For PtTeSe (single layer), the question is what share of Se replaced by S gives a lattice parameter a of 3.7544 Å, within 0.0080 Å. Runs at different settings were calculated in SevenNet 0.13.0 with SevenNet-0. It should be kept in mind that runs are possible only at 0, 25, 50, 75 and 100 %.

Starting at 50 %, the calculated value is 3.7097 Å. This is too low, and one run alone does not show which way to go, so a second run is made at 75 %. It gives 3.6762 Å. The last two results suggest, using a straight line, that the target lies at about 17 %. The run at 25 %, the nearest available setting, gives 3.7540 Å. This result is close enough to the target of 3.7544 Å, and the search stops after three runs.